## Determination of the share of Pb replaced by Ge at which PbO2 (Pa-3) attains a specified lattice parameter a

The aim is a lattice parameter a of 5.3621 Å (tolerance 0.0080 Å) for PbO2 (Pa-3), to be reached by adjusting the share of Pb replaced by Ge. All runs are carried out with the unnamed code at the r2SCAN level. The available settings are restricted to 0, 6.25, 12.5 and 25 %.

A first calculation is made at 6.25 %, with the result 5.3221 Å. Too low a value is obtained, and with one run alone the direction cannot be judged. A second run at 25 % gives 5.1993 Å. A linear estimate from the last two results places the target near 0.1 %. The closest setting available is 0 %, which yields 5.3666 Å. The result agrees with the target, 5.3621 Å, to within the tolerance. The search is therefore stopped.